This search looks for the isotropic strain that brings the minimum direct gap of TiO2 (anatase) to 2.55 eV (tolerance 0.01 eV). Calculations use PBE in the unnamed code. The available settings are limited to -3, -2.4, -1.8, -0.6 and 0 %, and the answer must be sought among these.

At 0 % the first run comes out at 2.43 eV. Since the first run already used an extreme setting and its value was too low, the search can only move one way. -0.6 % is next and gives 2.47 eV. A straight line through the last two runs hits the target at about -1.80 %. The nearest available setting is -1.8 %, which gives 2.55 eV. Close enough to 2.55 eV, so we're done.